This search asks at which biaxial strain in the (001) plane MgCu2SiS4 (I-42m) reaches a volume per atom of 18.884 Å³, within 0.020 Å³. VASP 6.6.1 with mBEEF supplies the values. Only the settings 0, +0.75, +1.5 and +2.25 % are available for a run, and the search stays within them.

Starting at +2.25 %, we find 18.999 Å³. The current result is too high. Since stretching a crystal usually gives it more volume, the next run moves to +0.75 %, which gives 18.822 Å³. Drawing a straight line through the last two results, we expect the target at about +1.28 %. The closest setting we can use is +1.5 %, which yields 18.936 Å³. Since 18.884 Å³ falls between the results of the adjacent settings +0.75 % and +1.5 %, and both lie outside the tolerance, no setting succeeds. The nearest is +1.5 % with 18.936 Å³. A linear estimate puts the target at roughly +1.16 %.